Calculations with PET-OMat-S in UPET were made, one candidate at a time, to find which of 9 crystals that contain chlorine had a density of 5.4 g/cm³ within 0.1 g/cm³. The mean atomic mass of each candidate was already known and is listed below.

<table>
<tr><th>candidate</th><th>structure</th><th>mean atomic mass (u)</th></tr>
<tr><td>CsNiCl3</td><td>P6_3/mmc</td><td>59.6</td></tr>
<tr><td>Cs2CrAgCl6</td><td>P-3m1</td><td>63.8</td></tr>
<tr><td>Cu2AsCl</td><td>P3m1</td><td>59.4</td></tr>
<tr><td>LaTaP2Cl2</td><td>R-3m</td><td>75.5</td></tr>
<tr><td>K6HS2Cl</td><td>C2</td><td>33.5</td></tr>
<tr><td>Na5BrCl4</td><td>R-3m</td><td>33.7</td></tr>
<tr><td>CsCuCl2</td><td>Cmcm</td><td>66.8</td></tr>
<tr><td>NaLiCl2O8</td><td>Amm2</td><td>19.1</td></tr>
<tr><td>KMoAsCl2</td><td>P-6m2</td><td>56.2</td></tr>
</table>

Previous results for crystals that contain chlorine indicated that the density mostly rose with the mean atomic mass, those with a higher mean atomic mass having a higher density. The search followed this.

1. For CsCuCl2, the first candidate, the density came out as 4.0 g/cm³.
2. This was too low, so a crystal with a higher mean atomic mass came next: LaTaP2Cl2, whose mean atomic mass was 75.5 u. It gave 5.4 g/cm³.

Its result matched 5.4 g/cm³ within the tolerance, which made it the crystal looked for.